The aim is to identify which of 10 crystals of space group Immm has a Debye temperature of 720 K, within 20 K. The Debye temperature is calculated for one candidate at a time, using PET-OMat-S in UPET 0.3.1.

The volume per atom of each candidate is known from earlier calculations and is listed below.

```json
[
  {"candidate": "Ni6Pd", "volume per atom (Å³)": 11.5},
  {"candidate": "Ru2MoSi6", "volume per atom (Å³)": 13.5},
  {"candidate": "Ti2VCN2", "volume per atom (Å³)": 9.5},
  {"candidate": "Mg5Cd2Se7", "volume per atom (Å³)": 21.8},
  {"candidate": "NiAg2", "volume per atom (Å³)": 15.3},
  {"candidate": "Hf2InN3", "volume per atom (Å³)": 12.2},
  {"candidate": "TbIrSi2", "volume per atom (Å³)": 18.0},
  {"candidate": "InNi2Sb", "volume per atom (Å³)": 16.3},
  {"candidate": "CoPt2Si6", "volume per atom (Å³)": 15.1},
  {"candidate": "TaFe2B4", "volume per atom (Å³)": 8.6}
]
```

Previous calculations on crystals of space group Immm show a tendency for the Debye temperature to be lower when the volume per atom is larger. This tendency informs the choice of the next candidate.

For InNi2Sb, the first crystal considered, the calculation gives 99 K. Since the result falls short of the target, the next candidate should have a smaller volume per atom. TaFe2B4, at 8.6 Å³, is selected and yields 708 K. This is the crystal that was sought, and the search concludes here.